Among 11 crystals that contain silicon, one with a band gap within 0.200 eV of 0.940 eV is sought. Calculations with PBEsol in FLEUR are run for one candidate at a time. These calculations start from structures that had already been relaxed with HSE06. Below, each candidate is shown with its mean atomic mass, which is available in advance.

```
candidate           mean atomic mass (u)
SiO2 (I4_1/amd)                       20
La2CdSiO6 (R-3)                       51
BeCdSi2As4 (I-4)                      60
SiO2 (C2/m)                           20
MgZnSi2Sb2As2 (C2)                    67
ZnSiO3 (R-3)                          28
BaSiF6 (R-3m)                         35
Cu2SiS3 (Cc)                          42
Mg2SiSnAs4 (I-4)                      62
ZrSiO4 (I4_1/amd)                     31
SiO2 (fluorite)                       20
```

Within crystals that contain silicon, earlier results point to a smaller band gap for those with a higher mean atomic mass, in most cases. This serves as a guide in the search. The search begins with La2CdSiO6, which gives 3.706 eV. That is too high, so a crystal with a higher mean atomic mass comes next: MgZnSi2Sb2As2, with 67 u. It gives 0.410 eV. Following a straight line through the previous two results, a mean atomic mass of about 64 u should hit the target. The candidate nearest to that is Mg2SiSnAs4 (62 u), giving 1.042 eV. That makes it the crystal sought, and the search stops after three runs.